Which of 9 films with (0001) faces that contain antimony has a work function of 4.291 eV, within 0.030 eV? The work function is calculated with PBEsol in GPAW for one candidate at a time.

The table below lists the mean nearest-neighbour distance of each candidate, taken from calculations made earlier.

| candidate | crystal structure | film | mean nearest-neighbour distance (Å) |
|---|---|---|---|
| Sb3As(0001) | – | 15 Å, As at the surface | 2.857 |
| BiSb3(0001) | – | 15 Å, Bi at the surface | 2.941 |
| SbAs(0001) | – | 7 Å, As at the surface | 2.802 |
| Sb(0001) | R-3m | 18.4 Å | 2.915 |
| Sb2As(0001) | – | 11 Å, As at the surface | 2.842 |
| GeSb3(0001) | – | 15 Å, Ge at the surface | 2.842 |
| SnSb2(0001) | – | 11 Å, Sn at the surface | 2.912 |
| SnSb(0001) | – | 7 Å, Sn at the surface | 2.865 |
| In2Ag2Sb(0001) | – | 12 Å, Sb at the surface | 2.821 |

Among films with (0001) faces that contain antimony, a larger mean nearest-neighbour distance has mostly gone together with a smaller work function in earlier results, and the choice of candidates follows this trend.

1. The search starts with GeSb3(0001), which gives 4.658 eV.
2. This is too high, so a crystal with a larger mean nearest-neighbour distance comes next: SnSb2(0001), with a mean nearest-neighbour distance of 2.912 Å. It gives 4.575 eV.
3. To bring the value down, a crystal with a larger mean nearest-neighbour distance is needed. BiSb3(0001), with 2.941 Å, gives 3.752 eV.
4. A linear estimate from the last two results places the target near a mean nearest-neighbour distance of 2.922 Å. The closest remaining candidate is Sb(0001), at 2.915 Å, which yields 4.307 eV.

With this result the search is complete after four runs, and this crystal is the one sought.